Finding the pressure that gives MnMoN2 (P-6m2) a chosen volume per atom

At which pressure does the volume per atom of MnMoN2 (P-6m2) come to 8.72 Å³, within 0.01 Å³? Calculations with PBEsol in the unnamed plane-wave code answer this. Runs are available only at the following settings: 0, 3, 6, 9 and 12 GPa.

A first run at 0 GPa yields 9.02 Å³. Going to 6 GPa is the natural next step, because the value is too high and pressure lowers the volume per atom. The run at 6 GPa gives 8.86 Å³.

From a straight line through the two latest results, the target should be reached at roughly 11.2 GPa. At 12 GPa, the nearest setting available, the result is 8.72 Å³. This result is close enough to the target of 8.72 Å³, and the search stops after three runs.